Finding the biaxial strain in the (001) plane at which MgTe (rock salt) reaches a target mean nearest-neighbour distance

The question: at which biaxial strain in the (001) plane does the mean nearest-neighbour distance of MgTe (rock salt) reach 2.9369 Å, within 0.0010 Å? We answer it with WC calculations in Quantum ESPRESSO 7.5. The setting is limited to a fixed set. It can take 0, +0.5, +1 and +1.5 %, and nothing in between.

The first run is at 0 %. It gives 2.9584 Å. The first run used the setting at one end of the range, and its value came out too high. Only settings on one side remain, so +1 % is next. It gives 2.9435 Å. The linear estimate from the last two runs is about +1.44 %. We take +1.5 %, the closest available setting. The result is 2.9363 Å. Close enough. The search stops after three runs.